Finding the share of As replaced by Sb that gives SnAs (rock salt) a chosen lattice parameter a

We want to find the share of As replaced by Sb at which SnAs (rock salt) has a lattice parameter a of 6.1916 Å, to within 0.0200 Å. The calculations are done with PBE in GPAW. No settings other than 0, 25, 50, 75 and 100 % can be used for a run.

Run 1 is made at 75 %. Result: 6.0976 Å. This is too low, and one point alone does not tell us which way to move. The second run, at 50 %, gives 6.0069 Å. The last step took us further from the target. Going to the other side, at 100 %, gives 6.1819 Å. With this, the target of 6.1916 Å is met within the tolerance, and the search stops.